Problem: which of 15 crystals that contain lead has a volume per atom of 26.0 Å³, within 0.9 Å³? The volume per atom is calculated with r2SCAN in GPAW, one candidate at a time. For all candidates, the mean atomic mass is given below:

| candidate | structure | mean atomic mass (u) |
|---|---|---|
| SnPb3S4 | Pmm2 | 108.57 |
| TiPbN2 | P4/nmm | 70.77 |
| Sn2Pb3S5 | C2/m | 101.93 |
| GeSn3Pb4 | P2 | 157.19 |
| CaMg2Pb | P4/mmm | 73.97 |
| SiPb2 | Imm2 | 147.49 |
| Sc2PbB2O7 | R32 | 35.89 |
| Pb2SeS | R-3m | 131.36 |
| Si2GePbO8 | P3m1 | 38.67 |
| BaPbPI | Pmm2 | 125.60 |
| MgAg2Pb | P6_3/mmc | 111.81 |
| Pt4SiPb3 | Pm | 178.75 |
| HfSnPb2O6 | P4mm | 80.76 |
| HgPbTeSe | P3m1 | 153.59 |
| CdPbSe2 | P3m1 | 119.39 |

Among crystals that contain lead, a higher mean atomic mass has mostly gone with a larger volume per atom in earlier results, so the search uses this as a guide.

Candidate one, TiPbN2, has a volume per atom of 14.4 Å³. Too low. Next is BaPbPI, chosen for its higher mean atomic mass of 125.60 u, and it gives 48.2 Å³. The straight line through the last two points meets the target at a mean atomic mass near 89.59 u. The candidate closest to this is HfSnPb2O6 (80.76 u): 14.0 Å³. Next comes Sn2Pb3S5, whose mean atomic mass of 101.93 u is nearest to 96.49 u, where a straight line through the last two results reaches the target. It gives 25.8 Å³. This is the crystal that was looked for, so the search ends here.